For Y2ZnRh (P4/mmm), we searched for the biaxial strain in the (001) plane yielding a density of 6.755 g/cm³ within 0.020 g/cm³, with each run calculated at the PBE level in VASP. Runs can be carried out only at -3, -1.5, 0, +1.5 and +3 %, with no intermediate settings.

The search starts at 0 % with a result of 6.678 g/cm³. So far the value is too low. It is known that stretching a crystal usually lowers its density, and the search therefore continues with -3 %, for which we obtain 6.839 g/cm³. From a straight line through the last two points, the target should lie at roughly -1.4 %. The run at -1.5 %, the nearest setting available, yields 6.756 g/cm³. This value is within the tolerance, so the search ends after three runs.

The table below lists all of the runs described above, in the order in which they were carried out.

```
strain (%),density (g/cm³)
0,6.678
-3,6.839
-1.5,6.756
```